# In search of the right biaxial strain in the (001) plane: the Fermi velocity of FeNi (P4/mmm)

At which biaxial strain in the (001) plane does the Fermi velocity of FeNi (P4/mmm) reach 4.903 ×10⁵ m/s, within 0.006 ×10⁵ m/s? Calculations with PBE in SIESTA 5.4.2 are used to answer this question. Within this study, a crystal can be computed at -1, -0.5, 0, +0.5 and +1 % only.

An initial run is made at 0 %, and it gives 4.860 ×10⁵ m/s.

Too low, then, though one run cannot tell which way to adjust. A second run at -0.5 % produces 4.901 ×10⁵ m/s. The result falls within the tolerance, which concludes the search.